Worked exercise: screening crystals of three elements for a given minimum direct gap

Out of 11 crystals of three elements, the aim was to find one with a minimum direct gap of 1.6 eV, allowing 0.1 eV. Candidates were calculated one after another with PBE+D4 in VASP. The formation energy of each candidate was already known from earlier calculations and is listed below.

| candidate | structure | formation energy (eV/atom) |
|---|---|---|
| MgHgS2 | P3m1 | −0.8627 |
| Ca2BrCl3 | P3m1 | −2.5135 |
| BiClO | P4/nmm | −1.4332 |
| CaCdI4 | P2/m | −1.4377 |
| AgAuO | Cmme | −0.0312 |
| GaInS2 | R3m | −0.6238 |
| KAgCl2 | P-3m1 | −1.2014 |
| Cd2BrCl3 | P3m1 | −1.1674 |
| AgHF2 | R-3m | −1.2712 |
| AlBiS3 | P3m1 | −0.7332 |
| ZnCdSe2 | P3m1 | −0.5853 |

Among crystals of three elements, earlier results showed that the minimum direct gap was mostly smaller where the formation energy was higher. The search followed this trend.

Starting with KAgCl2, we found a minimum direct gap of 2.7 eV.

Being too high, the result led to the choice of AlBiS3, a crystal with a higher formation energy of −0.7332 eV/atom, which yielded 1.6 eV.

For AlBiS3, the calculation gave 1.6 eV, which met the target of 1.6 eV.